## Which of the crystals of four elements meets a target band gap

Among 9 crystals of four elements, which one reaches a band gap of 1.196 eV, within 0.090 eV? Calculations with r2SCAN in VASP go through them one at a time.

The table below shows each candidate's formation energy, as found in earlier calculations.

```
candidate    structure  formation energy (eV/atom)
CoPdAsP           Pmm2                      -0.257
YScAl2O6        P2_1/c                      -3.419
K2AgSbBr6        Fm-3m                      -1.250
Ba3Zr2TiO9      P4/mmm                      -3.573
Ta3WSi4Ge4          Cm                      -0.210
Zr3TiPt4Si4         Pm                      -1.193
Ba2Na2CS         P-6m2                      -0.293
Li2BiSbS4       P4/mmm                      -0.759
HfTiSiGe          Cmm2                      -0.464
```

For crystals of four elements, earlier data suggest the formation energy and the band gap mostly move in opposite directions: a higher formation energy usually means a smaller band gap. This steers the search.

The search opens with Zr3TiPt4Si4, and the result is 0.000 eV.

The result is below the target. Moving to a lower formation energy, we try YScAl2O6 (-3.419 eV/atom), which gives 3.891 eV.

Above target. Next is K2AgSbBr6, chosen for its higher formation energy (-1.250 eV/atom), and it gives 1.048 eV.

Result: no crystal found. The expected formation energy is somewhere between -3.419 eV/atom and -1.250 eV/atom, going by the data so far and the rule used to pick candidates. No untried candidate lies in that interval. For reference, the closest value came from K2AgSbBr6: 1.048 eV.